Calculations with G0W0@HSE06 in VASP 6.6.1 are used to determine the strain along [1-100] under uniaxial stress at which BN (P6_3/mmc) reaches a minimum direct gap of 6.688 eV, allowing a deviation of 0.010 eV. The geometries were not relaxed anew here, but taken from an earlier relaxation with r2SCAN+rVV10. Calculations are available only at 0, +1.2, +2.4 and +3.6 %, so the answer can be given only in terms of these settings.

The search begins at 0 %, where the calculation yields 6.899 eV. The opening run used a setting at the limit of the range, and its value turned out to be too high. This left only one side of the range open, so the search moved on to +2.4 %, where the value was 6.756 eV. Drawing a straight line through the two most recent runs places the target at roughly +3.5 %, so the next run is made at the nearest available setting, +3.6 %, and gives 6.681 eV. No further calculation is required, as this result already lies within the tolerance.